### The mean nearest-neighbour distance of crystals of four elements: locating a chosen value

Which of 10 crystals of four elements has a mean nearest-neighbour distance of 1.97 Å, within 0.03 Å? The mean nearest-neighbour distance is calculated with LAK in VASP for one candidate at a time. Listed below is the mean atomic mass of every candidate, which is known in advance.

| candidate | structure | mean atomic mass (u) |
|---|---|---|
| Hf2Ti2VN5 | R-3m | 57 |
| HfSiGe2O8 | Immm | 40 |
| KTeCN | Pbcm | 48 |
| Ti2SnPbO6 | P4mm | 52 |
| YScInN3 | P3m1 | 48 |
| Al2GaB3Sb6 | P3m1 | 74 |
| Ti4TaSiGe6 | P2 | 70 |
| Ba2YNbO6 | Fm-3m | 55 |
| BaZnAsF | P4/nmm | 74 |
| ZnGa2SnN4 | Pm | 47 |

For crystals of four elements, earlier results indicate that the mean nearest-neighbour distance is mostly larger where the mean atomic mass is higher. The search uses this as a guide.

First comes Ti4TaSiGe6, with a mean nearest-neighbour distance of 2.66 Å.

Too high a result calls for a lower mean atomic mass, and HfSiGe2O8, with 40 u, gives 1.85 Å.

Linear estimation from the last two results suggests a mean atomic mass of about 44 u. Nearest among those left is ZnGa2SnN4, with 47 u, which gives 1.98 Å.

Since this is within the tolerance of the target value, this crystal is the one that was looked for, found after three runs.